The question addressed was which of 14 crystals of three elements attains a refractive index of 2.263, within 0.040. The refractive index was calculated successively for single candidates, using r2SCAN with the unnamed code. For each candidate, the band gap was determined in earlier calculations. These values are listed in the following table.

\begin{tabular}{lr}
\hline
candidate & band gap (eV) \\
\hline
Mg2SiO4 (spinel) & 6.0 \\
In2TeS (Pmn2\_1) & 1.5 \\
YGaO3 (R-3c) & 4.9 \\
SiSn2N4 (P2\_1/m) & 1.5 \\
NaH2N (Fddd) & 2.4 \\
BeCd2Se3 (Cc) & 1.8 \\
TaAgO3 (R-3c) & 2.3 \\
MgCO3 (R-3c) & 5.8 \\
AlBiO3 (R3c) & 3.5 \\
LaAgO2 (P6\_3/mmc) & 3.3 \\
Li2BrCl (P4/mmm) & 6.4 \\
NbGaF6 (R-3) & 3.6 \\
Y3NbO7 (Pnma) & 3.5 \\
Ge2SnN4 (P2\_1/m) & 1.6 \\
\hline
\end{tabular}

In earlier results for crystals of three elements, candidates with a larger band gap mostly showed a lower refractive index. The search is directed accordingly. The calculations began with In2TeS, whose refractive index came out as 3.127. Since the last result was too high, a candidate with a larger band gap was taken. For YGaO3 (4.9 eV), 2.063 was obtained. A result below the target was obtained, so NbGaF6 was selected, having a smaller band gap of 3.6 eV. The calculation gave 1.468. For NbGaF6, the deviation from the target increased, in contradiction to the rule of thumb. Factors other than the band gap must contribute, and further candidates were considered. Since the last result was too low, a candidate with a smaller band gap was taken. For Ge2SnN4 (1.6 eV), 2.278 was obtained. This crystal is therefore the one that was sought, and the search is ended.